In this example we had 12 crystals of space group P-6m2 that contain arsenic and wanted to find one with a density of 4.06 g/cm³, within 0.20 g/cm³. We calculated the density with PET-MAD-S 1.6 in UPET 0.3.1, one candidate at a time. For every candidate, the mean atomic mass was known in advance. It is given in the table below.

| candidate | mean atomic mass (u) |
|---|---|
| KSn2AsBr2 | 85 |
| TaMo3As4 | 96 |
| K2ZnCdAs2 | 68 |
| Mg2Cu2AsP | 47 |
| Ba2AuPtAs2 | 136 |
| KSr2AsCl2 | 60 |
| Lu4AsPSe3 | 116 |
| Zn3BiAs2P | 84 |
| Y2AlAs3 | 72 |
| Y4AsPSe3 | 78 |
| CsSr2AsI2 | 106 |
| Y2GaAs3 | 79 |

We used a trend seen in earlier results for crystals of space group P-6m2 that contain arsenic: those with a higher mean atomic mass mostly had a higher density. This guided which candidate we picked.

We started with Zn3BiAs2P. Its density was 5.26 g/cm³.

Since the value was too high, the next candidate needed a lower mean atomic mass. We took K2ZnCdAs2 (68 u), which gave 4.00 g/cm³.

Since this matched the target of 4.06 g/cm³ closely enough, we had found the crystal we wanted.